Which of 13 crystals that contain phosphorus has a volume per atom of 20.617 Å³, within 0.500 Å³? To find out, we calculate the volume per atom with PBE in the unnamed plane-wave code, one candidate at a time.

We do not need to calculate the mean atomic mass, because it is already known for all candidates, and the table lists it.

\begin{tabular}{lr}
\hline
candidate & mean atomic mass (u) \\
\hline
GaAlP2 (Ima2) & 40 \\
Al3GaIn2P6 (P3m1) & 47 \\
GaAlP2 (P-4m2) & 40 \\
Mg6Zn2PN (P4/mmm) & 32 \\
In4BiSbP2 (Cm) & 106 \\
BP (zinc blende) & 21 \\
Al2AsP (P-4m2) & 40 \\
AlGaIn2P4 (Amm2) & 56 \\
GaBPN (P3m1) & 31 \\
Al2Ga3InP6 (P1) & 47 \\
AlInP2 (F-43m) & 51 \\
Al4As3P (Amm2) & 45 \\
Al4GaAs4P (R3m) & 51 \\
\hline
\end{tabular}

Our choice was guided by earlier results for crystals that contain phosphorus, which show that those with a higher mean atomic mass mostly also have a larger volume per atom.

We begin the search with Al4As3P and obtain a volume per atom of 22.808 Å³. We need to bring the value down, so the next crystal should have a lower mean atomic mass. We pick GaAlP2 (P-4m2) (40 u) and get 20.887 Å³. So this is the crystal that was sought, and the search ends at this point.